Calculations with PBEsol in the unnamed plane-wave code are used to determine the strain along [100] under uniaxial stress at which the maximum zone-centre phonon frequency without LO shift of CuInS2 (P-4m2) equals 299.95 cm⁻¹, within a tolerance of 0.40 cm⁻¹. The setup permits calculations at -2, -1, 0, +1 and +2 %, and no other values can be chosen.

Starting at -1 %, the value comes out as 305.16 cm⁻¹. This lies above the target. A second run at 0 % is needed to establish the direction, and it gives 302.77 cm⁻¹. According to a straight line through the last two points, the target lies at roughly +1.2 %. At +1 %, the nearest available setting, the value is 301.81 cm⁻¹. From the last two runs, a linear estimate gives about +2.9 %. The next run is made at +2 %, the setting closest to it, with the result 299.75 cm⁻¹. The result falls within the tolerance, and the search stops after four runs.